Finding the pressure that gives W2Te3Se (P-3m1) a chosen lattice parameter a

Calculations with r2SCAN+D3(BJ) in the unnamed code determine the pressure that brings the lattice parameter a of W2Te3Se (P-3m1) to 3.445 Å within 0.003 Å. Only the settings 0, 1, 2 and 4 GPa are available for runs.

At 0 GPa the value is 3.472 Å. Current value: too high. Because pressure usually shortens the lattice parameters, the search moves to 1 GPa and obtains 3.458 Å. A straight line through the last two runs reaches the target at about 1.9 GPa. The nearest available setting, 2 GPa, gives 3.444 Å. The search is complete after three runs, as this result lies within tolerance.